We searched among 10 crystals of space group P-3m1 that contain tin for one with a minimum optical phonon frequency of 74.98 cm⁻¹, within 3.00 cm⁻¹, calculating the minimum optical phonon frequency of one candidate at a time with PBE in VASP. The volume per atom of each candidate was already known from earlier calculations and is listed below.

\begin{tabular}{lr}
\hline
candidate & volume per atom (Å³) \\
\hline
LiNiSn2 & 20.23 \\
Mg2SnSe3 & 23.34 \\
AgAuSn2 & 23.95 \\
CuAuSn2 & 21.47 \\
MgSn2Se2S & 24.79 \\
InAuSn2 & 27.59 \\
Ge3Sn & 27.11 \\
ZnNiSn2 & 19.75 \\
ZnPtSn2 & 21.82 \\
SiSn & 27.83 \\
\hline
\end{tabular}

The choice was guided by earlier results for crystals of space group P-3m1 that contain tin: among them, a larger volume per atom mostly came with a lower minimum optical phonon frequency.

Starting with Mg2SnSe3, we found a minimum optical phonon frequency of 61.45 cm⁻¹. The value lay below the target, so the search moved to a smaller volume per atom. For ZnPtSn2, with 21.82 Å³, the calculation gave 73.65 cm⁻¹. This crystal fell within the tolerance, so the search was complete after two runs.